r2SCAN calculations in GPAW 26.7.0, one candidate at a time, seek a minimum direct gap of 0.943 eV (within 0.100 eV) among 12 crystals of space group P-4m2. The crystal structures were relaxed beforehand with PBEsol.

Already known for all candidates is the mean atomic mass:

| candidate | mean atomic mass (u) |
|---|---|
| KNaHgTe2 | 103.6 |
| Ga4AsP3 | 55.8 |
| ScGaN2 | 35.7 |
| Cd2TeSe | 107.8 |
| AlBP2 | 24.9 |
| ZrHfO4 | 55.6 |
| GaIn2As2P | 80.0 |
| ZrTiO4 | 33.8 |
| Al4AsP3 | 34.5 |
| HgCdSe2 | 117.7 |
| TaInO4 | 60.0 |
| KLiH2S2 | 18.7 |

For crystals of space group P-4m2, earlier results link a higher mean atomic mass mostly to a smaller minimum direct gap. The search uses this to choose candidates.

The search starts with ZrHfO4, whose minimum direct gap comes out as 4.946 eV. The result is too high, so HgCdSe2 follows, with a higher mean atomic mass of 117.7 u. It yields 0.233 eV. A straight line through the last two results puts the target at a mean atomic mass of about 108.3 u. Of those left, Cd2TeSe comes nearest (107.8 u) and gives 0.971 eV. Cd2TeSe gives 0.971 eV, which meets the target of 0.943 eV, after three runs.